The question is which biaxial strain in the (100) plane brings the volume per atom of Si5GeSn2 (Pm) to 25.50 Å³, within 0.08 Å³. Calculations with r2SCAN in VASP 6.6.1 answer it. The set of possible settings is limited to 0, +1.5, +3 and +4.5 %.

The search starts at 0 %. The result is 23.77 Å³.

The value so far is too low. It is known that stretching a crystal usually gives it more volume. This points to +1.5 %. The run there gave 24.34 Å³.

A straight line through the last two results points to roughly +4.6 %. The next run uses +4.5 %, the nearest setting. It yields 25.47 Å³.

The result lies within the tolerance. No further runs are needed.